Calculations with PBE, run in VASP, are used to find the pressure at which In2CdGeO6 (P-6m2) has a density of 6.9 g/cm³ to within 0.1 g/cm³. Only the following settings can be calculated: 0, 4, 8 and 16 GPa.

A first run at 0 GPa yields 6.2 g/cm³. The value so far is too low. Since pressure raises the density, the next setting is 4 GPa, which gives 6.4 g/cm³. A linear estimate from the last two runs puts the target near 14.0 GPa. The closest setting available, 16 GPa, gives 6.9 g/cm³. The result is close enough to the target, and no further runs are needed.